**Determination of the share of In replaced by Ga at which InP (zinc blende) attains a target transverse speed of sound**

The share of In replaced by Ga at which the transverse speed of sound of InP (zinc blende) reaches 3.18 km/s, within 0.05 km/s, was sought by calculations at the PET-MAD-S 1.6+D3(BJ) level with UPET 0.3.1. Runs are available at 0, 25, 50, 75 and 100 % only.

The search was started at 0 %. The result was 2.50 km/s. A value below the target was obtained in the first run, which used a setting at one end of the range. The search is therefore continued on the one remaining side, with 25 %. The result is 2.75 km/s.

A straight line through the last two runs reaches the target at about 68 %. The nearest available setting, 75 %, was used next and gave 3.19 km/s. The tolerance is met, and the search is concluded with three runs in total.

The following table lists every run in the sequence in which it was carried out.

| share replaced (%) | transverse speed of sound (km/s) |
|---|---|
| 0 | 2.50 |
| 25 | 2.75 |
| 75 | 3.19 |